At which biaxial strain in the (0001) plane does the volume per atom of In2SeS (P-6m2) reach 28.0 Å³, within 0.1 Å³? To answer this, we ran SevenNet-l3i5+D3(BJ) calculations in SevenNet 0.13.0. We only have calculations at -1.6, -0.8, 0, +0.8 and +1.6 %, so those are the settings to choose from.

A first calculation at +0.8 % comes out at 28.4 Å³. The value so far is too high. Since stretching a crystal usually gives it more volume, the next setting to try is −0.8 %, which gives 27.8 Å³.

From the last two runs, a linear estimate gives roughly −0.27 %. The next run is at 0 %, the nearest available, and gives 28.1 Å³. That is within the tolerance, so the search stops here.

Below is every run from this entry, sorted by when it was made.

| strain (%) | volume per atom (Å³) |
|---|---|
| 0.8 | 28.4 |
| −0.8 | 27.8 |
| 0 | 28.1 |